The task is to find the biaxial strain in the (111) plane that brings the band gap of CdTe (zinc blende) to 0.439 eV, within 0.007 eV. Each run is a PBE calculation in FLEUR. Only the settings -1, 0, +1 and +2 % are open to us.

The starting point is -1 %. There the value is 0.586 eV.
The first run used an extreme setting. Its value is too high. Only settings on one side remain. The next run uses 0 %. It gives 0.580 eV.
The value moved toward the target but did not reach it. We continue to +1 %, which gives 0.497 eV.
A straight line through the last two runs reaches the target at about +1.7 %. The nearest available setting is +2 %. It gives 0.437 eV.
The result is close enough to 0.439 eV. The search is complete after four runs.

The runs above are summarized in the table below. They appear in the order in which they were made.

```
strain (%)	band gap (eV)
-1	0.586
0	0.580
1	0.497
2	0.437
```